Determination of the biaxial strain in the (100) plane that yields a prescribed maximum zone-centre phonon frequency without LO shift in NbP (I4_1md)

The aim is a maximum zone-centre phonon frequency without LO shift of 355 cm⁻¹ for NbP (I4_1md), with a tolerance of 1 cm⁻¹. The required biaxial strain in the (100) plane is located by a series of PET-MAD-S 1.6 calculations in UPET 0.3.1. The settings considered here are restricted to -0.75, 0, +0.75 and +1.5 %.

A first calculation at 0 % gives 359 cm⁻¹. Since the value is too high and the direction of change is not yet known, a second calculation is carried out at +1.5 %, yielding 351 cm⁻¹. From a straight line through the two most recent results, the target is expected at about +0.75 %. The run is made at +0.75 %, the nearest available setting, and gives 355 cm⁻¹. The result is therefore sufficiently close to the target of 355 cm⁻¹, and no further runs were needed.